## Finding the pressure at which AlN (wurtzite) reaches a target electronic permittivity

Which pressure gives AlN (wurtzite) an electronic permittivity of 4.495, within 0.005? Runs with LDA in VASP are carried out until this is settled. The geometries entering these calculations come from an earlier relaxation with PBE. The setup permits calculations at 0, 3, 6, 9 and 12 GPa, and no other values can be chosen.

The run at 0 GPa serves as a starting point and gives 4.548. An initial value above the target, obtained at the limit of the range, left settings on only one side to try. Next was 3 GPa: 4.518. According to a straight line through the last two points, the target lies at roughly 5.3 GPa. At 6 GPa, the nearest available setting, the value is 4.492. At 6 GPa the value of 4.492 is close enough to the target, and the search is complete.